The question here is at which biaxial strain in the (100) plane the volume per atom of Ba2SrTi3O9 (P4mm) comes to 12.852 Å³, to within 0.010 Å³. Calculations with PET-MAD-S 1.6 in UPET are used to find it. Keep in mind that runs are possible at 0, +0.5, +1 and +1.5 % and at no other settings.

We begin at 0 %, which gives 12.608 Å³. We know that stretching a crystal usually gives it more volume. With the current value too low, this points to +1 % as the next setting, and the run there gives 12.772 Å³. Fitting a straight line to the last two points, we expect the target at roughly +1.49 %. The closest available choice, +1.5 %, yields 12.857 Å³. This value is close enough to the target, so the search is finished.